Which of 11 crystals that contain mercury has a static permittivity of 11.62, within 0.30? Candidates were calculated one at a time using PBEsol in VASP 6.6.1.

Values of band gap for all candidates, taken from previous calculations, were as follows.

```
candidate          band gap (eV)
HgAl2Se4 (I-4)               1.5
HgSO4 (F-43m)                1.7
Mg3HgS4 (P-4m2)              1.8
SrHgO2 (R-3m)                2.3
MgAl4HgO8 (F-43m)            2.4
KHgAs3O6 (R3)                1.5
Cd2HgF6 (P-3m1)              1.8
Cd2HgC3N6 (C2/m)             1.3
NaHgAs3O6 (R3)               1.5
LiHgAs3O6 (R3)               2.1
K2HgO2 (I4/mmm)              2.2
```

For crystals that contain mercury, earlier results indicated that the static permittivity was mostly lower where the band gap was larger. The search made use of this. The initial candidate, LiHgAs3O6, yielded a static permittivity of 10.29. The value was below the target. Cd2HgF6 followed, with a smaller band gap of 1.8 eV, and yielded 9.00. The result for Cd2HgF6 moved away from the target, contrary to the rule of thumb, so the band gap was not all that counted. The search continued. With the result too low, the search moved to a smaller band gap: HgAl2Se4 (1.5 eV), which gave 11.46. This crystal fulfilled the target, 11.62, and the search ended after three runs.